**Searching crystals that contain barium for a target formation energy**

We searched 13 crystals that contain barium for a formation energy of −0.5740 eV/atom within 0.1000 eV/atom, calculating one candidate at a time with PBE in SIESTA.

The table lists the volume per atom of each candidate, taken from earlier calculations.

| candidate | structure | volume per atom (Å³) |
|---|---|---|
| Ba2TiNbO6 | Fm-3m | 13.589 |
| BaMnSb2 | I4/mmm | 31.170 |
| BaSrRuO4 | I4mm | 14.820 |
| BaNi2SbAs | I4mm | 21.636 |
| Ba2HfNbO6 | P4/mmm | 14.486 |
| BaHf2PbO6 | Pmm2 | 14.744 |
| BaCaZr2O6 | Amm2 | 14.808 |
| BaNb2PbO6 | P4/mmm | 13.847 |
| Ba2GeTe3 | P-3m1 | 38.053 |
| Ba2AgIO6 | Fm-3m | 15.860 |
| Ba3CaP2O | P4/mmm | 33.980 |
| BaNaLi4Si2 | P2_1/m | 23.241 |
| BaSrIN | R3m | 29.934 |

The choice is guided by earlier results for crystals that contain barium: where the volume per atom is larger, the formation energy is mostly higher.

We start with BaNaLi4Si2, which gives −0.1789 eV/atom.

Above the target, hence BaNi2SbAs next, whose volume per atom of 21.636 Å³ is smaller. Result: −0.4976 eV/atom.

The target, −0.5740 eV/atom, is met within tolerance, so the search ends with this crystal after two runs.